The search looks for the biaxial strain in the (0001) plane that brings the volume per atom of Zr3HfSe8 (P-3m1) to 24.20 Å³ within 0.03 Å³, using LDA calculations in SIESTA. Calculations can be run at 0, +0.5, +1 and +1.5 % and at no other settings.

A first run at 0 % yields 23.64 Å³. With the value too low, the search moves toward +0.5 % because stretching a crystal usually gives it more volume. That run gives 23.83 Å³.

The last two runs give a linear estimate of about +1.47 %, so the next run is at +1.5 %, the nearest available setting. It gives 24.20 Å³. This meets the target 24.20 Å³ within the tolerance. The search ends here, after three runs.